Problem: determine the strain along [010] under uniaxial stress that gives Ag3Sn (Pmmn) a volume per atom of 18.185 Å³ ± 0.007 Å³. Method: PBEsol, as run in the unnamed code. The admissible settings are -1.5, -0.75, 0, +0.75 and +1.5 %, and no values between them are computed.

The search starts at −0.75 %. The result there is 18.126 Å³.

The current value is too low, and stretching a crystal usually gives it more volume. Accordingly, 0 % is chosen next. It gives 18.165 Å³.

Since the last step did not go far enough, the search proceeds to +0.75 %, where the result is 18.198 Å³.

No setting meets the target. The target of 18.185 Å³ lies between the results for 0 % and +0.75 %, which are neighbouring settings, but neither result is within the tolerance. The closest is +0.75 %, with 18.198 Å³. A straight line between the two results reaches 18.185 Å³ at about +0.45 %.